The lattice parameter b of MnFeNiO4 (Imma) as a function of pressure

We want to find the pressure at which the lattice parameter b of MnFeNiO4 (Imma) comes to 5.822 Å, to within 0.003 Å, and use PBEsol calculations in VASP 6.6.1 for this purpose. It is worth keeping in mind that the runs are limited to a fixed set of settings, namely 0, 2.5, 5 and 7.5 GPa.

We start at 5 GPa and obtain 5.779 Å. As pressure usually shortens the lattice parameters, and the present value is too low, the search moves towards 0 GPa. With this setting we obtain 5.823 Å. Since this lies within the tolerance, no further runs are needed. In total the search took two runs. Between the runs, an interpolation places the exact value of 5.822 Å at about 0.11 GPa.